A minimum direct gap of 1.101 eV, within 0.100 eV, is looked for among 8 crystals that contain carbon. Candidates are calculated singly with PBE+D3 in GPAW.

For reference, mean nearest-neighbour distance is listed below for all candidates, taken from calculations made earlier.

| candidate | structure | mean nearest-neighbour distance (Å) |
|---|---|---|
| LiC | Immm | 1.7221 |
| CO2 | P6_222 | 1.3946 |
| SiC | zinc blende | 1.8937 |
| SiPbC2 | P-4m2 | 2.0172 |
| SiC | P6_3mc | 1.8923 |
| GeSiC2 | P-4m2 | 1.9248 |
| SnC | P3m1 | 2.1871 |
| SiSnC2 | P-4m2 | 1.9899 |

For crystals that contain carbon, earlier results indicate that the minimum direct gap is mostly smaller when the mean nearest-neighbour distance is larger. This trend was applied when selecting candidates. A first calculation for SnC yields 0.785 eV. Since the value is too low, a smaller mean nearest-neighbour distance is looked for. SiPbC2 (2.0172 Å) is chosen and gives 1.066 eV. This crystal matches the target of 1.101 eV within the tolerance and is taken as the result of the search.